Searching over the strain along [1-100] under uniaxial stress for a wanted Fermi velocity in WN (WC type)

At which strain along [1-100] under uniaxial stress does the Fermi velocity of WN (WC type) reach 6.93 ×10⁵ m/s, within 0.01 ×10⁵ m/s? Calculations with AM05 in Elk should answer this. Relaxation of the structures was done separately, with PBE. Keep in mind that runs are restricted to 0, +1.2, +2.4 and +3.6 %.

At 0 %, the result is 6.98 ×10⁵ m/s. Too high on the first run, at the edge of the range. Only one direction is left to search. With +2.4 %, the result is 6.85 ×10⁵ m/s.

A linear estimate from the last two points puts the target near +0.9 %. We run the closest available setting, +1.2 %, and get 6.93 ×10⁵ m/s. That matches 6.93 ×10⁵ m/s within the tolerance, so no more runs are needed.